## Searching crystals that contain gallium for a target Debye temperature

We search 14 crystals that contain gallium for a Debye temperature of 236.4 K, allowing 8.0 K. One candidate at a time is calculated with MACE-MPA-0 in MACE 0.3.16. From earlier calculations, the candidates have the following mean nearest-neighbour distances:

```
candidate    structure  mean nearest-neighbour distance (Å)
Ga2In2Sb3As         Pm                                2.675
GaAgSe2          I-42d                                2.516
Al2GaInSb4        Pmm2                                2.706
AlGa2AsP2         P3m1                                2.393
GaBiO3            C2/m                                1.958
GaIn3Sb3P         Amm2                                2.696
GaCd2AgSe4       I-42m                                2.550
GaIn3P4           Pmm2                                2.494
Al3Ga4As7           Cm                                2.477
ZnAlGa3CdO8        R3m                                1.985
AlGaCd3SnO8         Cm                                2.022
Al2Ga5InAs8         Cm                                2.488
GaInCdS4          P222                                2.382
TaGaN2            P3m1                                1.978
```

Among crystals that contain gallium, a larger mean nearest-neighbour distance mostly goes with a lower Debye temperature, as earlier results show. The search uses this to pick candidates. First comes TaGaN2, whose Debye temperature is 337.6 K. This is too high, so the next candidate has a larger mean nearest-neighbour distance: GaInCdS4, at 2.382 Å. It gives 241.2 K. That meets the tolerance. The search ends here after two runs.